## Screening crystals that contain magnesium for a wanted mean nearest-neighbour distance

Which of these 12 crystals that contain magnesium has a mean nearest-neighbour distance of 2.75 Å, give or take 0.04 Å? We go through them one by one, computing the mean nearest-neighbour distance with PBEsol in VASP. We already know the mean atomic mass of all the candidates:

| candidate | mean atomic mass (u) |
|---|---|
| Mg2ZnNiO4 (Pm) | 29.58 |
| Mg2Co3O5 (I-4m2) | 30.54 |
| Mg3ZnS4 (R-3m) | 33.32 |
| Mg2Zn2TeS3 (P3m1) | 50.39 |
| KYMgH6 (P3m1) | 17.60 |
| Mg4GaSb (R-3m) | 48.12 |
| MgCd3O4 (Pm-3m) | 53.19 |
| Mg2Zn2SiSnO8 (Imm2) | 32.44 |
| MgBe2N2 (P-3m1) | 14.07 |
| Mg4Ag3AuSb4 (P-43m) | 92.07 |
| MgZnAgSn (F-43m) | 79.07 |
| CaMg2CdS4 (Cm) | 41.17 |

Among earlier results for crystals that contain magnesium, those with a higher mean atomic mass mostly have a larger mean nearest-neighbour distance, so that is what guides the choice here.

Beginning with Mg2ZnNiO4, we get a mean nearest-neighbour distance of 1.95 Å. Since that is too low, Mg4Ag3AuSb4, with a higher mean atomic mass of 92.07 u, is next. Result: 2.78 Å. With that result, close to 2.75 Å, this crystal is the one the search was looking for.